Among 13 crystals of space group Cm, the one with a band gap of 1.722 eV, within 0.070 eV, was sought. The band gap was calculated for one candidate at a time at the LDA level with Quantum ESPRESSO. The structures used here were obtained from a preceding relaxation with PBEsol.

Values of the mean atomic mass, available for all candidates beforehand, are collected below.

```
candidate	mean atomic mass (u)
Al2GaSb2P	66.4
CdHg2Se3	125.1
CdH2O2	29.3
Cd4HgSe5	104.5
GaInSb2	107.0
Cd4HgTe5	128.8
GaIn2P3	65.4
Nb3W3C5	80.9
ScGaInN3	45.3
YSc2AlN4	32.7
Al3InN4	31.5
AlGa3P2N2	40.8
Cd4HgS5	81.1
```

Among crystals of space group Cm, a higher mean atomic mass has been found in earlier results to go mostly with a smaller band gap, and the selection was guided accordingly.

The calculation for CdHg2Se3, chosen as the first candidate, yielded 0.000 eV.

This result is too low, so a crystal with a lower mean atomic mass was chosen next: AlGa3P2N2, whose mean atomic mass is 40.8 u. It gave 0.000 eV.

A crystal with a lower mean atomic mass was required, since the result was too low. For Al3InN4, with 31.5 u, the calculation yielded 2.307 eV.

Fitting a straight line to the last two results pointed to a mean atomic mass of about 33.9 u. Next was YSc2AlN4, with 32.7 u, the nearest available. Result: 0.284 eV.

The search did not yield the wanted crystal. According to the rule followed and the results collected, its mean atomic mass should lie between 31.5 u and 32.7 u. No candidate that remains untried has a mean atomic mass in this interval. The closest result was obtained for Al3InN4, for which 2.307 eV was computed.